We want the volume per atom of FeNiPd2 (P2/m) to equal 12.838 Å³, within 0.020 Å³. The setting we vary is the pressure. Each run is a PET-OMat-S calculation in UPET. Keep in mind that only a few settings are available. They are 0, 4, 8 and 12 GPa.

Let us start with 0 GPa. The result is 12.990 Å³. The current value is too high. Here the physics helps, since pressure lowers the volume per atom. The next setting is therefore 8 GPa. It gives 12.692 Å³. A linear estimate from the last two runs points to about 4.1 GPa. We cannot use that exact value. The closest setting is 4 GPa, and it gives 12.846 Å³. This is within the tolerance. So the search stops here.

The table below lists every run described above, in the order in which it was made.

```
pressure (GPa)  volume per atom (Å³)
0                             12.990
8                             12.692
4                             12.846
```